The aim was to identify which of 9 crystals of space group P3m1 that contain selenium had a mean nearest-neighbour distance of 2.66 Å within 0.01 Å. Candidates were calculated one after the other with WC in SIESTA 5.4.2. The following table contains the mean atomic mass of all candidates, which was known in advance.

```
candidate   mean atomic mass (u)
ZnCdSe2                    83.93
CdPbTeSe                  131.55
ZnPbTeSe                  119.79
MgCd2Se2S                  73.19
Mg2Zn2SeS3                 44.32
MgHg2Se2S                 102.58
ZnBeTeSe                   70.24
MgZn2Se2S                  57.51
ZnCd3Se4                   89.81
```

Previous results on crystals of space group P3m1 that contain selenium showed the mean atomic mass and the mean nearest-neighbour distance mostly rising together, those with a higher mean atomic mass having a larger mean nearest-neighbour distance. This guided the search.

The first candidate was MgZn2Se2S, with a calculated mean nearest-neighbour distance of 2.59 Å. The result fell short of the target, so a candidate with a higher mean atomic mass was calculated next. For ZnBeTeSe, with 70.24 u, the result was 2.41 Å. The value for ZnBeTeSe did not follow the rule of thumb and lay further from the target. The mean atomic mass alone thus did not decide the outcome, and the search proceeded. As the result was too low, ZnPbTeSe followed, with a higher mean atomic mass of 119.79 u. It gave 2.66 Å. This crystal was accordingly the one sought, and no further candidates were examined after three runs.